Selecting among crystals that contain oxygen by mean nearest-neighbour distance

Calculations with SevenNet-0 in SevenNet are used to search 14 crystals that contain oxygen for one with a mean nearest-neighbour distance of 1.6951 Å, within 0.0200 Å. Only one candidate is calculated at a time.

The search is guided by the mean atomic mass, which is known for each candidate and given in the table below.

```
candidate           mean atomic mass (u)
LuClO (P4/nmm)                        75
Hf2TiNbO8 (P-42m)                     52
Y2O3 (Pnma)                           45
NaTi2BiO6 (I-42m)                     42
SrTi2B2O7 (R32)                       26
LuAlO3 (R3m)                          50
HfSiO4 (I-4m2)                        45
HfSiGePbO8 (P-1)                      51
SrHfTi2O6 (Imm2)                      46
ScTaPb2O6 (Fm-3m)                     74
SnSiO4 (R-3m)                         35
NbTeO (Cmmm)                          79
Sr2GaAuO4 (P4/mmm)                    63
MgZnGeSnO6 (R3)                       38
```

The selection is guided by earlier results for crystals that contain oxygen, in which a higher mean atomic mass mostly accompanies a larger mean nearest-neighbour distance.

1. ScTaPb2O6 is calculated first. The result is 2.1907 Å.
2. As the result is too high, MgZnGeSnO6 is taken next, its mean atomic mass of 38 u being lower. The calculation gives 1.9750 Å.
3. This is too high, so a crystal with a lower mean atomic mass is taken next: SrTi2B2O7, whose mean atomic mass is 26 u. It gives 1.5911 Å.
4. Drawing a straight line through the two most recent results places the target near a mean atomic mass of 29 u. The candidate closest to this is SnSiO4 (35 u), which yields 1.6944 Å.

This crystal is therefore the one sought, and the search is ended.